Suppose we need Ta2NbMoC4 (C2/m) with a strain normal to the plane of 1.4 %, within 0.1 %. Which biaxial strain in the (100) plane achieves this? Calculations with MACE-MPA-0 in MACE 0.3.16 will tell. Calculations are available only at the following settings: -1.5, -0.75, +0.75 and +1.5 %.

To start, we try +1.5 %, which gives -1.3 %. So far the result is too low. We know that a crystal that is stretched in a plane usually gets thinner across it. Following that, the next run uses -0.75 % and yields 0.7 %.

Drawing a straight line through the last two points gives an estimate of about -1.54 %. We run the nearest setting, -1.5 %, and get 1.4 %. This is within the tolerance, so the search ends.

The table below lists every run described above, in the order in which it was made.

```
strain (%),normal strain (%)
1.5,-1.3
-0.75,0.7
-1.5,1.4
```